## Adjusting the strain along [001] under uniaxial stress to reach a set volume per atom in Ba2ScTaO6 (P4/mmm)

Using LDA in Quantum ESPRESSO, we determined the strain along [001] under uniaxial stress required for the volume per atom of Ba2ScTaO6 (P4/mmm) to equal 13.364 Å³ within 0.006 Å³. Runs are available at -1.5, -1, -0.5 and 0 % and at no other settings.

At 0 %, the initial run gave a value of 13.482 Å³. It is known that stretching a crystal usually gives it more volume. With the current value too high, the search moved to -0.5 %, where the result was 13.441 Å³. The last two results, joined by a straight line, point to about -1.44 %. A calculation at the nearest available setting, -1.5 %, gave 13.360 Å³. With this value inside the tolerance, the search was concluded.